Dependence of the mean nearest-neighbour distance of Au8S (F-43m) on pressure

The aim is to find the pressure at which the mean nearest-neighbour distance of Au8S (F-43m) reaches 2.587 Å, within 0.001 Å. Calculations with SevenNet-l3i5 in SevenNet 0.13.0 are used to answer this. Because the runs were restricted to 0, 2, 4 and 6 GPa, intermediate settings are not considered here.

At 0 GPa, the initial calculation yields 2.591 Å. As the result is too high and pressure usually brings the atoms closer together, the search moves to 2 GPa. That run gives 2.586 Å. This lies within the tolerance, and the search ends. By interpolation between the runs, the value of exactly 2.587 Å corresponds to about 1.60 GPa.